Selecting from films that contain cadmium by ionisation energy

We look among 10 films that contain cadmium for one with an ionisation energy of 3.32 eV, within 0.08 eV. The candidates are calculated one after the other with PBE, using VASP. The table below lists the band gap of each candidate, taken from earlier calculations.

| candidate | crystal structure | film | band gap (eV) |
|---|---|---|---|
| ZnCd2S3(100) | I-4m2 | 6.1 Å | 1.813 |
| Ba3Cd2Sb4(010) | C2/m | 4.9 Å | 0.516 |
| Y4CdAs4S(11-20) | R3m | 9.0 Å | 1.141 |
| Cs2CdCl4(100) | I4/mmm | 13.4 Å | 2.943 |
| ZnCd2Se3(100) | I-4m2 | 6.4 Å | 1.487 |
| CdSn2O3(100) | C2/m | 9.1 Å | 1.513 |
| Mg4CdO5(010) | Immm | 6.6 Å | 2.129 |
| CdTe(110) | zinc blende | 9.3 Å | 1.374 |
| CdPb3S4(11-20) | R-3m | 8.3 Å | 1.646 |
| BaCd2As2(10-11) | P-3m1 | 3.5 Å | 0.920 |

Earlier results for films that contain cadmium show that those with a larger band gap mostly have a higher ionisation energy. This guides the choice of the next candidate.

First, CdTe(110) is calculated, giving 5.32 eV. Since the value exceeds the target, the next candidate should have a smaller band gap. This is Ba3Cd2Sb4(010), at 0.516 eV, which yields 3.27 eV. This crystal is therefore the one we were looking for, and no further candidates need checking.